Al2B3PN4 (Cm): setting the volume per atom by pressure

For Al2B3PN4 (Cm), the volume per atom depends on pressure. Which value gives 10.45 Å³, within 0.04 Å³? rev-vdW-DF2 calculations in VASP decide. We may pick from 0, 1.5, 3, 4.5 and 6 GPa. No other setting can be run.

The first run, at 6 GPa, gives 10.29 Å³. Here the result is too low. It is known that pressure lowers the volume per atom. Following this, we try 4.5 GPa. It yields 10.47 Å³. The result matches 10.45 Å³ within the tolerance. We stop here.